One by one, 13 crystals of space group R-3 that contain oxygen can be calculated with r2SCAN in the unnamed code. The question is which of them has a band gap of 4.71 eV, within 0.10 eV.

Each candidate's formation energy has been calculated before. The values are as follows.

```
candidate  formation energy (eV/atom)
Li2TaPO6                        -2.51
La2ZnSiO6                       -3.13
MgHfO3                          -3.41
SrTiO3                          -3.33
TaNbAg2O6                       -2.15
Lu3GaO6                         -3.41
MoSnH2O6                        -1.38
MoGeH2O6                        -1.34
Sr2ScBiO6                       -2.67
TaAg2AsO6                       -1.51
WTeO6                           -1.60
MoSiH2O6                        -1.64
Al3InO6                         -2.81
```

Within crystals of space group R-3 that contain oxygen, earlier results link a higher formation energy to a smaller band gap in most cases. That link steers the choice.

First up is MoSiH2O6, which gives 1.62 eV. Since the result is too low, the search turns to MgHfO3, whose formation energy is lower at -3.41 eV/atom. Its result is 5.62 eV. A straight line through the last two results puts the target at a formation energy of about -3.01 eV/atom. Of the crystals left, La2ZnSiO6 comes nearest, at -3.13 eV/atom, and gives 4.64 eV. The value lies within the tolerance, which makes this crystal the answer to the search.